This exercise finds the strain along [010] under uniaxial stress giving Al2O3 (C2/m) a minimum direct gap of 4.957 eV, within 0.010 eV. All runs are LDA calculations in VASP. The calculations can be set up for the following settings and no others: -1.6, -0.8, 0, +0.8 and +1.6 %.

The first run, at 0 %, gives 5.076 eV. This is too high, and one run does not show which way to go. A second run at -0.8 % gives 5.130 eV. A straight line through the last two points hits the target at about +1.76 %. At +1.6 %, the closest available, we obtain 4.958 eV. The result lies within the tolerance, and the target of 4.957 eV is met after three runs.